## Finding the share of Ti replaced by Hf that gives TiGe2 (Fddd) a target distance to the site's neighbours

Using r2SCAN in VASP 6.6.1, the share of Ti replaced by Hf was adjusted from run to run to bring the distance to the site's neighbours of TiGe2 (Fddd) to 2.829 Å, within 0.002 Å. The available settings are limited to 0, 8.33, 12.5 and 25 %.

Starting at 0 %, the value obtained is 2.783 Å. An undershoot at the very first run, which used the outermost setting, leaves a single direction open. Moving one step in that direction, to 12.5 %, gives 2.834 Å. The target falls between 0 % and 12.5 %. A run at 8.33 %, within that range, returns 2.828 Å. That lies close enough to 2.829 Å, and the search stops after three runs.